Which of 11 films with (110) faces has an ionisation energy of 7.20 eV, to within 0.10 eV? I answer it with PBEsol in VASP 6.6.1, one candidate after another. We already have the mean nearest-neighbour distance for every candidate from earlier calculations. They are:

```
candidate	crystal structure	film	mean nearest-neighbour distance (Å)
BN(110)	zinc blende	7.7 Å	1.510
PbTe(110)	rock salt	13.6 Å	3.065
MgO(110)	rock salt	4.5 Å	2.058
BaSrTe2(110)	–	9 Å, Ba at the surface	3.289
In5Sb2As3(110)	–	11 Å, Sb at the surface	2.645
SnO2(110)	rutile	6.7 Å	2.015
InAgSe2(110)	I-42d	12.9 Å	2.571
AlInP2(110)	I-42d	4.0 Å	2.351
AgCl(110)	rock salt	3.8 Å	2.533
Cd5Se2S3(110)	–	10 Å, Se at the surface	2.510
Sc2Si2O7(110)	C2/m	10.2 Å	1.712
```

Earlier results for films with (110) faces show that those with a larger mean nearest-neighbour distance mostly have a lower ionisation energy, and I use that to guide the choice.

For Cd5Se2S3(110), the first candidate, the ionisation energy comes out at 5.70 eV.

The value is too low. Next is Sc2Si2O7(110), with a smaller mean nearest-neighbour distance of 1.712 Å, and it gives 7.24 eV.

That is within the tolerance, so this is the crystal the search was for.